Goal: the biaxial strain in the (0001) plane that brings the maximum zone-centre phonon frequency without LO shift of InSe (P6_3/mmc) to 218.33 cm⁻¹, within 0.60 cm⁻¹. Each run is a calculation with MACE-MPA-0+D3(BJ) in MACE 0.3.16. For reference, the settings that can be run are -0.8, 0, +0.8 and +1.6 %. Values in between cannot be computed directly.

I start at 0 %, which gives 222.21 cm⁻¹. That is too high. With one run it is not yet clear which way to go, so a second run is made at -0.8 %. It gives 226.15 cm⁻¹. Linearly, the last two runs point to about +0.79 %. The run at +0.8 %, as close as the settings allow, gives 218.11 cm⁻¹. That is close enough to the target of 218.33 cm⁻¹, and the search stops after three runs.